The aim was to find, among 13 crystals that contain silicon, a crystal with a maximum zone-centre phonon frequency without LO shift of 1112.83 cm⁻¹ within 20.00 cm⁻¹. Calculations used SevenNet-0 in SevenNet, one candidate after another. The known mean atomic mass of every candidate is listed below.

\begin{tabular}{lrr}
\hline
candidate & structure & mean atomic mass (u) \\
\hline
Ni3Si5P & P3m1 & 38.6 \\
VNiRu2Si2 & Pmc2\_1 & 61.3 \\
CoNiRu2Si4 & Cmmm & 54.0 \\
HfSiSn2O8 & Cmm2 & 47.7 \\
TiSiO4 & Cmc2\_1 & 23.3 \\
TiSiO4 & P-42\_1m & 23.3 \\
Pt4Si3Ge3 & Pm & 108.2 \\
Ni3PdSi2 & P-3m1 & 56.4 \\
SiGe8Sn & Cm & 72.8 \\
ErMnCoSi2 & I-4m2 & 67.5 \\
W2MoSi6 & Fmmm & 70.2 \\
Si7Ge3 & Cm & 41.4 \\
CdCu2SiO4 & P-3m1 & 41.4 \\
\hline
\end{tabular}

We guided the choice by a trend seen in earlier results for crystals that contain silicon. Those with a higher mean atomic mass mostly show a lower maximum zone-centre phonon frequency without LO shift.

For CoNiRu2Si4, the first candidate, the maximum zone-centre phonon frequency without LO shift is 301.34 cm⁻¹.

The result falls short of the target. TiSiO4 (Cmc2_1), with its lower mean atomic mass of 23.3 u, gives 1119.63 cm⁻¹.

The result lies within the tolerance. This crystal is the one sought for a target of 1112.83 cm⁻¹, found after two runs.